## Search over biaxial strain in the (100) plane for a set band gap in Si3Ge3N8 (Cc)

Runs with r2SCAN+D3(BJ)-ATM in the unnamed plane-wave code are used to pin down the biaxial strain in the (100) plane at which the band gap of Si3Ge3N8 (Cc) equals 3.509 eV, to within 0.010 eV. The crystal structures had been relaxed beforehand with PBE. We can run at -1, 0, +1 and +2 % and at no other settings.

The first run, at −1 %, gives 3.637 eV. As the opening run used the end-most setting and the result was too high, the search can only go one way from here. 0 % gave 3.587 eV.

On a straight line through the last two results, the target would lie at about +1.6 %. The nearest setting to hand is +2 %. It gives 3.388 eV. By a linear estimate the target sits at about +0.8 %, so the next run is at the nearest available setting, +1 %. Result: 3.502 eV. Inside the tolerance, so no further runs are needed. Four runs in all.

The runs above are tabulated here in the sequence they were done.

```
strain (%)  band gap (eV)
−1                  3.637
0                   3.587
2                   3.388
1                   3.502
```